## Which of the crystals of space group Cm has the wanted mean nearest-neighbour distance?

Which of 14 crystals of space group Cm has a mean nearest-neighbour distance of 1.9630 Å, within 0.0200 Å? We calculate the mean nearest-neighbour distance with MACE-MPA-0 in MACE, one candidate at a time.

Here are the candidates with their mean atomic mass, which is known in advance.

| candidate | mean atomic mass (u) |
|---|---|
| Ca2ZnCdO4 | 40.24 |
| Al3Ga4P3N4 | 36.34 |
| Mg2TiSn3O10 | 38.29 |
| Zn6Al3GaO12 | 33.41 |
| MgMnSeO | 43.55 |
| ZrHfSnPb3O9 | 76.93 |
| Mg4ZnHg3Te6Se2 | 105.49 |
| Al6Sb2As3P | 55.10 |
| CdSiGe2S5 | 49.56 |
| Mg6ZnCdO8 | 28.23 |
| B6Sb5As | 62.38 |
| Si4Ge2SnC | 48.54 |
| GeSnPb5C5 | 107.28 |
| Mg5ZnAl3GaO12 | 24.07 |

In earlier results for crystals of space group Cm, the mean atomic mass and the mean nearest-neighbour distance mostly rise together, so a higher mean atomic mass points to a larger mean nearest-neighbour distance. This guides the choice.

The first candidate is B6Sb5As, with a mean nearest-neighbour distance of 2.2273 Å.

The value lies above the target. We therefore choose a crystal with a lower mean atomic mass, namely Zn6Al3GaO12 (33.41 u), which gives 1.9526 Å.

The search ends here, as this crystal matches what we were looking for.